Target: mean nearest-neighbour distance of AlGa5Sb6 (P3m1) equal to 2.6286 Å within 0.0020 Å, varying biaxial strain in the (11-20) plane. Method PET-OMAD-S+D3(BJ), code UPET 0.3.1. The setting can only take the values -1.5, -0.75, 0, +0.75 and +1.5 %.

At 0 % the result is 2.6151 Å. The value so far is too low. Since stretching a crystal usually moves its atoms apart, the next setting to try is +1.5 %, which gives 2.6280 Å. That is close enough to 2.6286 Å to be within the tolerance, so no further runs are needed.